Finding the share of Zn replaced by Cd at which Mg3ZnO4 (R-3m) reaches a set band gap

This search varies the share of Zn replaced by Cd for Mg3ZnO4 (R-3m). The target band gap is 4.59 eV, within 0.07 eV. Each run is a calculation with PBE0@PBE in GPAW 26.7.0. The structures used here come from a relaxation with PBE. That step came first. Only the settings 0, 33.3, 66.7 and 100 % can be computed.

The search starts at 33.3 %. The result is 5.15 eV. Above the target. One point gives no direction. Second run at 0 %: 5.66 eV. A straight line through the last two runs reaches the target at about 70 %. The nearest available setting is 66.7 %. It gives 4.73 eV. Not far enough yet. Going further, to 100 %, gives 4.37 eV. No setting meets the tolerance. The neighbouring settings 66.7 % and 100 % give results on either side of 4.59 eV. Neither is close enough. The closest is 66.7 %, with 4.73 eV. A straight line between the two results reaches 4.59 eV at about 80 %.